At which strain along [001] under uniaxial stress does the transverse strain of ZnHgS2 (P2) come to 0.743 %, to within 0.100 %? This is answered here by PET-OMAD-S calculations using UPET 0.3.1. No settings other than -2.4, -1.2, +1.2 and +2.4 % are available for runs.

At +1.2 %, a value of -0.484 % is obtained. The current value being too low, the next setting is taken on the side indicated by the fact that a crystal that is stretched in one direction usually shrinks across it. At -1.2 %, 0.471 % is found. A straight line through the last two runs reaches the target at about -1.9 %. The nearest available setting, -2.4 %, gives 0.961 %. No available setting gives a result within the tolerance. The target of 0.743 % lies between the results for -2.4 % and -1.2 %, which are neighbouring settings, but neither result is close enough. The closest is obtained at -2.4 %, with 0.961 %. A straight line between the two results reaches the target at about -1.9 %.